### The biaxial strain in the (0001) plane at which SiPbP2 (P3m1) reaches a chosen strain normal to the plane

At which biaxial strain in the (0001) plane does the strain normal to the plane of SiPbP2 (P3m1) reach −0.27 %, within 0.05 %? Calculations with PBE+D3(BJ) in Quantum ESPRESSO answer this. We are restricted to runs at -1.6, -0.8, +0.8 and +1.6 %.

The search begins with a run at −1.6 %, which gives 0.48 %. It is known that a crystal that is stretched in a plane usually gets thinner across it. Since the value so far is too high, this points the search toward −0.8 %, and that setting gives 0.33 %.

A linear estimate based on the last two runs gives about +2.40 %. Running at the nearest setting, +1.6 %, yields −0.50 %. A straight line through the last two runs reaches the target at about +0.93 %. The nearest available setting is +0.8 %, which gives −0.29 %. This is within the tolerance of the target, so the search ends here.